This search goes through 13 crystals of three elements to find one with a mean nearest-neighbour distance of 2.2475 Å within 0.0300 Å. Candidates are calculated one by one using SevenNet-l3i5 in SevenNet.

Each candidate comes with a known mean atomic mass, listed below.

| candidate | structure | mean atomic mass (u) |
|---|---|---|
| InIrO4 | I4_1md | 61.84 |
| Li5NbO5 | C2/m | 18.87 |
| HfGeO4 | I4_1/a | 52.52 |
| Sr5AlHg4 | P4/mmm | 126.74 |
| GdCo3B2 | P6/mmm | 59.28 |
| Zr3SiO8 | P-43m | 35.81 |
| Ti2AlRu3 | P4/mmm | 70.99 |
| Ti3NbO8 | P2/m | 30.37 |
| ZrTaC2 | Pmm2 | 74.05 |
| Ti2InC | P6_3/mmc | 55.64 |
| Sc2GeS4 | I-4m2 | 41.54 |
| Cr5Te5S3 | Cm | 76.47 |
| TaIrO4 | Cmmm | 72.86 |

Within crystals of three elements, earlier results link the two properties. Crystals with a higher mean atomic mass mostly have a larger mean nearest-neighbour distance, and we pick the next candidate with this in mind.

Our first candidate, Cr5Te5S3, gives a mean nearest-neighbour distance of 2.4789 Å. Too high. We pick GdCo3B2, whose mean atomic mass is lower at 59.28 u, and obtain 2.2309 Å. This crystal meets the target of 2.2475 Å within the tolerance, so we stop after two runs.